We want to find the pressure at which Mg2Ge (antifluorite) has a bulk modulus of 70 GPa, allowing a tolerance of 1 GPa. The calculations use PBEsol in Quantum ESPRESSO. The calculations are restricted to the following settings: 0, 1.5, 3 and 4.5 GPa.

At 1.5 GPa, the starting point, the result is 59 GPa. This is too low, and a single run does not show which way to go. A second run at 4.5 GPa gives 70 GPa. The result is close enough to the target of 70 GPa, and the search stops after two runs.